Screening crystals that contain indium by band gap

The task: find one of 8 crystals that contain indium whose band gap is 1.74 eV, within 0.03 eV. We calculate candidates one by one with PBE in CP2K 2026.2. Before these calculations we relax all structures with PBEsol.

For all candidates the mean atomic mass is known in advance. Here it is:

```
candidate      structure  mean atomic mass (u)
InFe3C             Pm-3m                  58.9
InCo3PbS2           R-3m                  80.4
Sc3InN4             R-3m                  38.2
In2Pt       antifluorite                 141.6
InGeSbSe4          I-4m2                  89.3
Ga3InTl2P6         P-4m2                  76.5
Zn2AlIn3O8          R-3m                  45.0
Ti4In2BO           P-3m1                  56.0
```

For crystals that contain indium, earlier results link the two properties: when the mean atomic mass is higher, the band gap is mostly smaller. We choose candidates with this in mind.

InCo3PbS2 goes first. It gives 0.28 eV.

Below the target. Next comes Zn2AlIn3O8, with a lower mean atomic mass of 45.0 u. It gives 1.73 eV.

This crystal fits the target of 1.74 eV. We end the search here.